For Ba2ZrTiO6 (P4/mmm), the volume per atom should come to 13.702 Å³, within 0.020 Å³. Calculations with PBE in VASP determine the biaxial strain in the (110) plane needed. Calculations are available only at the following settings: -2.4, -1.6, -0.8 and 0 %.

The first run, at 0 %, gives 14.140 Å³. The value so far is too high. Since stretching a crystal usually gives it more volume, the next run moves to -0.8 %, which gives 13.988 Å³. The linear estimate from the last two runs is about -2.31 %. We take -2.4 %, the nearest setting available, and obtain 13.692 Å³. The result is close enough to the target of 13.702 Å³, and the search stops here.